We want the share of Ge replaced by Pb that brings the mean nearest-neighbour distance of GeSe (R-3m) to 2.77 Å, to within 0.01 Å. Calculations with rVV10 in VASP are used to find it. The workflow can run calculations only at 0, 25, 50, 75 and 100 %.

A first run at 25 % yields 2.64 Å. Since the result is too low and a single point says nothing about the direction, we add a run at 75 %, which gives 2.77 Å. The result is within the tolerance, which ends the search.